Of 9 crystals of three elements, which reaches a band gap of 0.536 eV (tolerance 0.100 eV)? Each candidate is calculated in turn with rSCAN in VASP. The mean atomic mass is already known for each candidate:

| candidate | structure | mean atomic mass (u) |
|---|---|---|
| LiGaAg2 | Heusler | 73.1 |
| In2AsP | Cm | 83.9 |
| BaTiO3 | R3m | 46.6 |
| Pt4GeSn | P-6m2 | 161.9 |
| AlInO2 | I4mm | 43.4 |
| K2PtCl6 | P4/mnc | 54.0 |
| LiGaSe2 | I-42d | 58.7 |
| In4As3P | Cm | 89.4 |
| NiAsSe | P2_13 | 70.9 |

Guide for the search: in crystals of three elements, earlier results pair a higher mean atomic mass mostly with a smaller band gap. First run on BaTiO3: 2.756 eV. Since the value is above the target, In4As3P follows, with its higher mean atomic mass of 89.4 u. It gives 0.256 eV. From a linear estimate the target lies at a mean atomic mass of about 84.6 u. In2AsP, with 83.9 u, comes nearest of those left and gives 0.498 eV. This crystal meets the target within tolerance, found after three runs. End of search.